# Finding a crystal with a given effective electron mass among crystals that contain gallium

Calculations with PBE in GPAW 26.7.0 are used to search 12 crystals that contain gallium. The target is an effective electron mass of 0.08 mₑ, with a tolerance of 0.01 mₑ. One candidate is calculated at a time. The structures used here come from an earlier relaxation with PBEsol.

Earlier calculations give the minimum direct gap for every candidate. The following table lists them.

| candidate | structure | minimum direct gap (eV) |
|---|---|---|
| MgZnGa4O8 | F-43m | 3.025 |
| ScAlGaInO6 | Cm | 3.055 |
| Al3Ga2InAs6 | Cm | 0.903 |
| GaInB2N4 | I-4 | 2.941 |
| AlGa2SbAs2 | Pmn2_1 | 0.606 |
| Ga5InAs2P4 | Cm | 0.880 |
| MgSc2Ga2CdO8 | Pm | 2.560 |
| ZnGa4CdO8 | F-43m | 2.079 |
| AlGa2N3 | Cc | 2.604 |
| AlGaBP3 | P3m1 | 1.109 |
| ScGa2InO6 | P-3m1 | 2.328 |
| Ga5As2P3 | Imm2 | 1.267 |

Among crystals that contain gallium, a larger minimum direct gap mostly goes with a larger effective electron mass. We use this to guide the search.

1. A first calculation, for MgSc2Ga2CdO8, gives an effective electron mass of 0.37 mₑ.
2. The value is too high. A smaller minimum direct gap is called for, so AlGa2SbAs2 comes next (0.606 eV). The result is 0.05 mₑ.
3. The last two results define a straight line. It reaches the target at a minimum direct gap of about 0.789 eV. Among those left, Ga5InAs2P4 is closest, at 0.880 eV, and gives 0.09 mₑ.

The search is complete after three runs. This is the crystal sought.